Selecting from crystals that contain tantalum by target density of states near the Fermi level

This brief searches 10 crystals that contain tantalum for a density of states near the Fermi level of 0.508 states/eV per atom within 0.010 states/eV per atom. Candidates are calculated one by one with PBE in VASP. Before the calculations, the structures were relaxed using PBE+D3(BJ).

The table gives the known mean atomic mass for every candidate.

| candidate | structure | mean atomic mass (u) |
|---|---|---|
| TaReSe2S2 | P-6m2 | 98.20 |
| TaVS5 | Pmm2 | 56.03 |
| TaTe2 | P6_3/mmc | 145.38 |
| TaWSe2S2 | P-6m2 | 97.81 |
| ScTaAs2Cl2 | P2/m | 74.44 |
| TaMoSe2S2 | P-6m2 | 83.16 |
| ScTaBi2Cl2 | P2/m | 119.13 |
| TaWSe2S2 | Pm | 97.81 |
| TaReSe2S2 | P3m1 | 98.20 |
| TiTaSe2S2 | P-6m2 | 75.15 |

The choice is guided by earlier results for crystals that contain tantalum: where the mean atomic mass is higher, the density of states near the Fermi level is mostly higher too.

Starting with TaWSe2S2 (P-6m2), the calculated density of states near the Fermi level is 0.439 states/eV per atom. Too low, so the search moves to a higher mean atomic mass and takes ScTaBi2Cl2, with 119.13 u. The result is 0.508 states/eV per atom. Close enough to 0.508 states/eV per atom, so this crystal is the one looked for.